**Selection by formation energy among crystals that contain gallium**

Among 12 crystals that contain gallium, a crystal with a formation energy of -0.3981 eV/atom is sought, within a tolerance of 0.0300 eV/atom. Each candidate is calculated in turn, with PET-MAD-S 1.6 in UPET. The following table gives the known mean atomic mass of each candidate.

\begin{tabular}{lr}
\hline
candidate & mean atomic mass (u) \\
\hline
Ga4InBi3P2 (R3m) & 108 \\
YAlGa2N4 (Pm) & 39 \\
GaAuS2 (P3m1) & 83 \\
Al4Ga4SbN7 (Pm) & 38 \\
AlGa4SbP4 (Cm) & 55 \\
AlGaTlSb3 (P3m1) & 111 \\
GaCuTeSe (P3m1) & 85 \\
GaCuTeS (Cc) & 73 \\
Ga2Au (antifluorite) & 112 \\
AlGa4As2P3 (R3m) & 55 \\
Ga4AsP3 (Pmm2) & 56 \\
GaAgTe2 (I-42d) & 108 \\
\hline
\end{tabular}

The choice is guided by a trend seen in earlier results for crystals that contain gallium: where the mean atomic mass is higher, the formation energy is mostly higher as well.

The first calculation, for AlGa4SbP4, yielded -0.4692 eV/atom.

The result falls short of the target. The next candidate is therefore Ga4AsP3, whose mean atomic mass is higher at 56 u. Its result was -0.4965 eV/atom.

The rule of thumb did not hold for Ga4AsP3, whose result lies further from the target. The mean atomic mass alone is not decisive, so the search proceeds. As the value is too low, the search moved to a higher mean atomic mass, choosing GaCuTeS (73 u). The calculation gave -0.5122 eV/atom.

For GaCuTeS, the result moved in the wrong direction. This shows that the mean atomic mass is not all that matters. The search continues with the remaining candidates. As the value is too low, the search moved to a higher mean atomic mass, choosing GaCuTeSe (85 u). The calculation gave -0.3991 eV/atom.

The result matches the target of -0.3981 eV/atom, so this is the crystal that was looked for. The search took four runs.